Which strain along [010] under uniaxial stress yields the wanted band gap in Zn4SiGe3N8 (P1)

At what strain along [010] under uniaxial stress does the band gap of Zn4SiGe3N8 (P1) reach 2.52 eV, within 0.01 eV? Calculations with r2SCAN+D3(BJ) in the unnamed code answer this. The available settings are -2.4, -1.2, 0, +1.2 and +2.4 %. No others can be computed.

Start at +1.2 %. This gives 2.45 eV. The value is too low, and one point gives no direction. A second run at +2.4 % gives 2.42 eV.

A linear estimate from the last two points gives about -1.6 %. We run the closest available setting, -1.2 %, and get 2.50 eV. A straight line through the last two results points to -2.1 %. The nearest setting we can use is -2.4 %. It gives 2.52 eV. Close enough to the target of 2.52 eV. The search ends after four runs.